Using PBEsol in GPAW 26.7.0, I looked for the strain along [100] under uniaxial stress that brings the density of Al2Ru (Fddd) to 6.296 g/cm³, to within 0.007 g/cm³. Keep in mind that we can run it at -2, -1, 0, +1 and +2 %, and at no other setting.

Starting at 0 %, the result was 6.238 g/cm³. The value so far is too low. Since stretching a crystal usually lowers its density, the next setting belongs on the side that corrects this, so I tried −1 %, which gives 6.275 g/cm³. Drawing a straight line through the last two results puts the target at roughly −1.6 %. The closest setting I could use was −2 %, and it gave 6.310 g/cm³. The two neighbouring settings −2 % and −1 % give results on either side of 6.296 g/cm³, and neither is within the tolerance. The better of them is −2 %, with 6.310 g/cm³. A straight line between the two results meets the target at about −1.6 %, which falls between the available settings.